Biaxial strain in the (001) plane needed for a given strain normal to the plane in AlGa3P4 (Amm2)

Calculations with PBE, run in VASP, were used to find the biaxial strain in the (001) plane that brings the strain normal to the plane of AlGa3P4 (Amm2) to -1.9 %, allowing a deviation of 0.2 %. Calculations for this entry are available only at -2, -1, +1 and +2 %.

The opening run is made at +1 % and comes out at -0.9 %. The value so far is too high, and since a crystal that is stretched in a plane usually gets thinner across it, the next setting to try is +2 %, which gives -1.8 %. The result lies within the allowed deviation from the target, so the search ends after two runs.